This search goes through 14 crystals that contain aluminium one at a time, calculating the band gap with PBEsol+D3(BJ) in the unnamed plane-wave code, until one reaches 6.1 eV within 0.2 eV. Earlier calculations give the volume per atom of each candidate:

```
candidate    structure  volume per atom (Å³)
Al2O3             R-3c                   8.4
AlGaIn2O6           R3                  10.7
AlInO3             R32                  10.4
AlAgO2            R-3m                  10.7
AlCuO2        P6_3/mmc                   9.7
AlCuS2        P6_3/mmc                  17.6
AlGaAg2S4          I-4                  20.2
Al2O3              R-3                   8.8
AlB3P2N2          Pmm2                  12.1
AlAuS2        P6_3/mmc                  18.4
CaAl2      cubic Laves                  20.0
LuAl2      cubic Laves                  18.1
ZnAlGaO4           R3m                  10.2
AlAgO2        P6_3/mmc                  10.7
```

For crystals that contain aluminium, earlier results show that a larger volume per atom mostly goes with a smaller band gap. The choice of candidate follows this.

Starting with AlCuO2, we obtain 2.0 eV. That is too low, so next is a crystal with a smaller volume per atom: Al2O3 (R-3c), at 8.4 Å³. It gives 6.2 eV. This is the crystal sought, so the search ends here.